## Which biaxial strain in the (001) plane brings Ge7C (C2/m) to the desired mean nearest-neighbour distance

For Ge7C (C2/m), the aim was to find the biaxial strain in the (001) plane at which the mean nearest-neighbour distance reaches 2.1796 Å, to within 0.0009 Å. The calculations were made with PBEsol in GPAW. The calculations can only be carried out at 0, +0.75, +1.5 and +2.25 %, so the answer is limited to these settings.

I began at +2.25 %, which gave 2.1973 Å.

It is known that stretching a crystal usually moves its atoms apart. As the value was too high, the next run used +0.75 %, and the result was 2.1856 Å.

A linear estimate based on the last two runs gives about −0.02 %, so I took the nearest available setting, 0 %. It gave 2.1800 Å.

With this result the target is met within the tolerance, after three runs.